Selecting among crystals that contain calcium by band gap

Which of 9 crystals that contain calcium has a band gap of 1.565 eV, within 0.090 eV? To answer this, the candidates are calculated one at a time with LDA (VWN) in FLEUR. The crystal structures had been relaxed with PBEsol before these calculations. For each candidate, the known mean atomic mass is listed below.

| candidate | mean atomic mass (u) |
|---|---|
| CaHg2Sb2 (P-3m1) | 136.96 |
| Ca2ZrTiO6 (P4/mmm) | 31.52 |
| BaCaZr2O6 (Cmmm) | 45.59 |
| Ca2AsH (P4/mmm) | 39.02 |
| Ca3BiN (Pm-3m) | 68.64 |
| BaCaTi2O6 (Fm-3m) | 36.91 |
| CaMg2Sb2 (P-3m1) | 66.44 |
| Ca5Se4O (I4/mmm) | 53.23 |
| CaMnBi2 (P4/nmm) | 128.24 |

Among crystals that contain calcium, the mean atomic mass and the band gap mostly move in opposite directions. So a higher mean atomic mass points to a smaller band gap. This guides the next choice. First, BaCaTi2O6 is calculated. The result is 1.790 eV. Since this is too high, BaCaZr2O6 is chosen next. Its mean atomic mass, 45.59 u, is higher. It gives 3.092 eV. This is further from the target than before, although the rule of thumb said otherwise. The case of BaCaZr2O6 shows that the mean atomic mass is not all that counts. The search goes on. With the value too high, the next choice is Ca3BiN, which has a higher mean atomic mass of 68.64 u and gives 0.312 eV. On a straight line through the last two points, the target lies at a mean atomic mass of about 58.25 u. Ca5Se4O, with 53.23 u, is nearest among those left. Its result is 1.554 eV. This crystal fits. Four runs were made in all.